Which of 11 crystals of two elements has a maximum zone-centre phonon frequency without LO shift of 400.58 cm⁻¹, within 30.00 cm⁻¹? The maximum zone-centre phonon frequency without LO shift is calculated with PET-OMAD-S in UPET, one candidate at a time. Known mean atomic mass of the candidates:

| candidate | structure | mean atomic mass (u) |
|---|---|---|
| YBi | rock salt | 148.94 |
| NiH | rock salt | 29.85 |
| SrSi2 | P4_332 | 47.93 |
| LaPd3 | Cu3Au type | 114.54 |
| FeAs2 | Pnnm | 68.56 |
| Ge11Sn | Cm | 76.47 |
| Al3Pt2 | P-3m1 | 94.22 |
| SiC | Amm2 | 20.05 |
| AgSn | I4_1/amd | 113.29 |
| KNa2 | P6_3/mmc | 28.36 |
| SiS2 | Cc | 30.74 |

The choice is guided by earlier results for crystals of two elements: where the mean atomic mass is higher, the maximum zone-centre phonon frequency without LO shift is mostly lower. The search starts with SiC, which gives 848.16 cm⁻¹. That is too high, so the next candidate has a higher mean atomic mass: Al3Pt2, at 94.22 u. It gives 345.06 cm⁻¹. A straight line through the last two results puts the target at a mean atomic mass of about 86.03 u. Ge11Sn comes nearest among those left, at 76.47 u, and gives 277.63 cm⁻¹. Ge11Sn goes against the rule of thumb: its result lies further from the target. The mean atomic mass alone does not decide. The search goes on. Since the value is too low, FeAs2 is tried next for its lower mean atomic mass of 68.56 u. It gives 325.32 cm⁻¹. Linear estimate: a mean atomic mass of about 56.08 u. Nearest remaining candidate: SrSi2, at 47.93 u. Result: 419.41 cm⁻¹. This crystal meets the target of 400.58 cm⁻¹, and the search ends after five runs.